# The band gap of crystals that contain bismuth and the search for a given value

Using HSE06@PBE in GPAW, I calculated the band gap for one candidate at a time, to find which of 15 crystals that contain bismuth reaches 2.26 eV within 0.07 eV. Before these calculations, the structures were relaxed with rev-vdW-DF2.

Below is the mean atomic mass of every candidate, which did not need to be calculated:

<table>
<tr><th>candidate</th><th>structure</th><th>mean atomic mass (u)</th></tr>
<tr><td>AgBiSeCl2</td><td>Cmcm</td><td>93.34</td></tr>
<tr><td>GeBiSbTe4</td><td>P2_1/m</td><td>130.54</td></tr>
<tr><td>GeBi2Sb2Te7</td><td>P-3m1</td><td>135.61</td></tr>
<tr><td>TaPb2BiO6</td><td>Pmm2</td><td>90.03</td></tr>
<tr><td>GeSnBi4S8</td><td>C2/m</td><td>91.70</td></tr>
<tr><td>Ge2BiSbSe5</td><td>P3m1</td><td>96.76</td></tr>
<tr><td>AgBiS2</td><td>P3m1</td><td>95.24</td></tr>
<tr><td>BiSeCl</td><td>P6_3mc</td><td>107.80</td></tr>
<tr><td>Sr2TaBiO6</td><td>Pmm2</td><td>66.12</td></tr>
<tr><td>BiTeCl</td><td>P6_3mc</td><td>124.01</td></tr>
<tr><td>Ge2BiSbTe5</td><td>P3m1</td><td>123.78</td></tr>
<tr><td>Ge2BiAsTe5</td><td>P3m1</td><td>118.57</td></tr>
<tr><td>InBiS2</td><td>P3m1</td><td>96.98</td></tr>
<tr><td>Bi2Sb2Te3SeS2</td><td>Cm</td><td>118.74</td></tr>
<tr><td>BiSCl</td><td>P6_3mc</td><td>92.16</td></tr>
</table>

The search was guided by a trend seen in earlier results for crystals that contain bismuth, namely that a higher mean atomic mass mostly comes with a smaller band gap.

I began with Ge2BiAsTe5, whose band gap came out as 0.49 eV. Since this falls short of the target, I turned to a crystal with a lower mean atomic mass, namely Sr2TaBiO6 (66.12 u), and obtained 2.71 eV. As the value was too high, I moved to TaPb2BiO6, whose mean atomic mass of 90.03 u is higher. It gave 2.31 eV. This is the crystal sought. The search took three runs in total.